Among 14 crystals that contain zirconium, we look for one with a formation energy of -2.0036 eV/atom, within 0.1000 eV/atom. The formation energy is calculated with r2SCAN using VASP 6.6.1, for one candidate after another. For each candidate, the mean nearest-neighbour distance is known from earlier calculations:

| candidate | structure | mean nearest-neighbour distance (Å) |
|---|---|---|
| Zr4NbN5 | Immm | 2.264 |
| ZrTiSi2 | Cmmm | 2.638 |
| ZrTi6PtSi8 | Pm | 2.490 |
| Zr2HfN3 | C2/m | 2.252 |
| ZrTi3O8 | P-4m2 | 1.940 |
| Zr8SiCN6 | C2/m | 2.308 |
| ZrNbSiGe | Pmmm | 2.682 |
| ZrHfN2O | Cm | 2.125 |
| ZrFeCo | Imma | 2.588 |
| Ca2ZrHfO6 | R3m | 2.091 |
| Zr4GeAs7 | Pm | 2.729 |
| KScZr2O6 | Amm2 | 2.096 |
| Zr2HfTiN4 | C2/m | 2.216 |
| ZrHfSi2O8 | Pm | 1.733 |

Since earlier results for crystals that contain zirconium show that a larger mean nearest-neighbour distance mostly goes with a higher formation energy, we can use the mean nearest-neighbour distance to guide the choice.

1. For the first candidate, ZrFeCo, the formation energy is -0.2256 eV/atom.
2. This is too high, so a crystal with a smaller mean nearest-neighbour distance comes next: ZrHfN2O, with 2.125 Å. It gives -2.4686 eV/atom.
3. A linear estimate from the two most recent results suggests a mean nearest-neighbour distance of roughly 2.221 Å. The closest candidate left is Zr2HfTiN4, at 2.216 Å, which yields -1.9664 eV/atom.

That is close enough to -2.0036 eV/atom, and the search ends with this crystal.